# The density of TiSi2C3 (P3m1) as a function of the biaxial strain in the (0001) plane

We look for the biaxial strain in the (0001) plane that brings the density of TiSi2C3 (P3m1) to 3.518 g/cm³, with a tolerance of 0.006 g/cm³. The calculations use PET-OMat-S as implemented in UPET. Runs can be carried out at -2.25, -1.5, -0.75 and 0 % but not in between or beyond these settings.

The first run, at 0 %, gives 3.391 g/cm³.
It is well established that stretching a crystal usually lowers its density. With the current value too low, the sensible next choice is -0.75 %, and it yields 3.430 g/cm³.
From a linear estimate based on the last two runs, the target lies at about -2.44 %. Running at -2.25 %, the nearest available setting, yields 3.514 g/cm³.
This meets the tolerance, and the search ends here, having taken three runs in total.